### Searching over the pressure for a wanted refractive index in WSeS (P-6m2)

The target for WSeS (P-6m2) is a refractive index of 3.67, within 0.01. The setting to find is the pressure, and PBE+D3(BJ) calculations in the unnamed code are used for it. The available settings are 0, 1.5, 3 and 4.5 GPa, and no others.

The search begins at 0 GPa, with a result of 3.53.

Too low on the first run, at the edge of the range. Only one direction is left to search. With 3 GPa, the result is 3.63.

The linear estimate from the last two runs is about 4.2 GPa. The closest available setting is 4.5 GPa, and it gives 3.67.

Close enough to the target of 3.67. The search ends after three runs.